## Finding the biaxial strain in the (010) plane at which CaMgMo2N6 (Cm) reaches a target band gap

We sought the biaxial strain in the (010) plane at which the band gap of CaMgMo2N6 (Cm) reaches 0.53 eV, within 0.01 eV, using r2SCAN calculations in VASP. Only the settings -2, -1, 0, +1 and +2 % are accessible in the present set of runs.

At 0 %, the initial calculation yields 0.49 eV.

To establish a direction after this too-low value, we calculated at +1 %, obtaining 0.53 eV.

The result agrees with the target of 0.53 eV within the tolerance, so the search stopped here.